For CaSe (rock salt), we look for the share of Ca replaced by Pb at which the mean nearest-neighbour distance equals 3.05 Å within a tolerance of 0.01 Å. The answer is found by running PET-OMAD-S calculations in UPET 0.3.1 at several settings. The settings available for runs are 0, 25, 50, 75 and 100 %, and each run uses exactly one of them.

The first run, at 25 %, gives 2.97 Å. The result is too low, but one run cannot show which way the setting should change, so the next calculation is done at 75 %. It gives 3.03 Å.

A straight line through the last two runs reaches the target at about 92 %. The nearest available setting is 100 %, and the run there gives 3.05 Å. The result falls within the tolerance around the target 3.05 Å, which ended the search after three runs.